## Biaxial strain in the (0001) plane as a means to set the density of ZrHf3WMoN6 (R3)

The question is at which biaxial strain in the (0001) plane the density of ZrHf3WMoN6 (R3) reaches 11.89 g/cm³, within 0.03 g/cm³. Calculations with PBEsol in the unnamed plane-wave code answer it. Values can be obtained at -1.2, 0, +1.2 and +2.4 %, but not in between.

The search starts at 0 %. This gives 12.31 g/cm³.

The result so far is too high. Since stretching a crystal usually lowers its density, the next setting is +2.4 %. It gives 11.90 g/cm³. That is within the tolerance, so no further run is needed.